Finding the pressure that gives PbTiO3 (cubic perovskite) a target density

At what pressure does the density of PbTiO3 (cubic perovskite) come to 8.184 g/cm³, within 0.030 g/cm³? To find out, we ran PBE calculations in VASP 6.6.1 at several settings. The calculations can only be carried out at 0, 3, 6 and 12 GPa, so the answer has to come from among these settings.

A first run at 0 GPa comes out at 8.050 g/cm³.

Our current value is too low. Physics points the way here: pressure raises the density. Following that, we moved to 3 GPa and obtained 8.187 g/cm³.

This meets the tolerance, and the search is finished.